I search 14 crystals that contain tungsten for an elastic constant C11 of 704.65 GPa ± 20.00 GPa, calculating one candidate after another with PBEsol in the unnamed code. I start from the volumes per atom of the candidates, which earlier calculations provide:

| candidate | volume per atom (Å³) |
|---|---|
| ZrTi2WGe4 (I-4m2) | 17.39 |
| TiWGe (P-62m) | 15.42 |
| TiAlIrW (F-43m) | 14.54 |
| W4Mo3 (I4/mmm) | 15.53 |
| TaW7 (Im-3m) | 15.88 |
| Pt2WMo5 (P-4m2) | 15.27 |
| HfWCN (P3m1) | 11.01 |
| VWN2 (P-6m2) | 9.26 |
| CaWS4 (I4_1/a) | 23.32 |
| Ta3W2N5 (P-6m2) | 10.40 |
| AlCo2W (P4/mmm) | 11.93 |
| VWN (R3m) | 11.10 |
| Al5PtW2 (P4/mmm) | 14.99 |
| NbAlWC (P6_3mc) | 13.65 |

Within crystals that contain tungsten, earlier results link a larger volume per atom to a lower elastic constant C11 in most cases. I let this steer the search.

Starting with HfWCN, I obtain 564.72 GPa. The result is below the target. Next is VWN2, whose volume per atom is smaller at 9.26 Å³. It gives 710.33 GPa. This is the crystal I was looking for, so the search ends here.